Among 12 crystals of four elements, we seek one with a minimum direct gap of 0.95 eV, allowing a deviation of 0.03 eV. Each candidate is calculated separately with r2SCAN, using VASP. The crystal structures used here had already been relaxed with r2SCAN+D3(BJ) before these calculations were run.

Before any calculation of the target property, the mean atomic mass of every candidate was already available, as listed below.

```
candidate    structure  mean atomic mass (u)
AlBPN            P-6m2                 20.69
ZrSnSe2S2         P3m1                 72.00
GaInSeS         P6_3mc                 73.89
GaIn5Te3Se3         Cm                105.29
WMoSe2S2          P3m1                 83.64
ZrHfSe2S2           Cm                 81.96
WMoSe2S2            Cm                 83.64
GaInTeSe           R3m                 97.78
GaInSeS            R3m                 73.89
ScSb3Te2Se4         Cm                 98.13
Ga4Tl4Se7S        P3m1                105.08
In4TeSe2S           Cm                 97.11
```

Among crystals of four elements, earlier results indicate that a higher mean atomic mass mostly goes with a smaller minimum direct gap, so the search was steered by the mean atomic mass of each candidate. The search starts with ZrSnSe2S2, whose minimum direct gap comes out at 1.58 eV. That result is too high, so the next candidate is a crystal with a higher mean atomic mass: GaIn5Te3Se3, whose mean atomic mass is 105.29 u. It gives 0.76 eV. A linear estimate from the last two results suggests a mean atomic mass of about 97.58 u. Among the crystals not yet calculated, GaInTeSe is the closest, at 97.78 u, and its result is 0.93 eV. With this the search ended, since this crystal meets the target of 0.95 eV, after three runs in total.